Our goal was a density of 8.96 g/cm³, within 0.01 g/cm³, for Re2W2Se7S (Pm). The question was which strain along [100] under uniaxial stress gave this, and we found out by calculation with r2SCAN+D3(BJ) in the unnamed plane-wave code. We restricted ourselves to 0, +1.2, +2.4 and +3.6 %, because no calculations could be carried out at any other setting.

At 0 %, the first calculation gave 9.14 g/cm³. We were too high at this stage. Since stretching a crystal usually lowers its density, we moved to +2.4 %, on the side that should correct this. That run gave 9.02 g/cm³. A straight line through the last two runs reached the target at about +3.6 %. The nearest setting available was +3.6 %, which gave 8.96 g/cm³. This met the target of 8.96 g/cm³ within the tolerance, so we stopped.

To review the procedure, the table below shows every run in the order in which it was performed.

```
strain (%)  density (g/cm³)
0                      9.14
2.4                    9.02
3.6                    8.96
```